### TlPd5As (P4/mmm): setting the volume per atom by means of strain along [100] under uniaxial stress

Calculations with PBEsol in VASP are carried out at several settings of strain along [100] under uniaxial stress in order to determine where the volume per atom of TlPd5As (P4/mmm) reaches 16.16 Å³, within 0.01 Å³. Calculations are available only at the following settings: -2, -1, 0, +1 and +2 %.

An initial calculation at 0 % yields 16.13 Å³. At this stage the result is too low. It is known that stretching a crystal usually gives it more volume. The search therefore moves to +1 %, where the calculated value is 16.16 Å³. The result matches the target within the tolerance, and the workflow stops after two runs.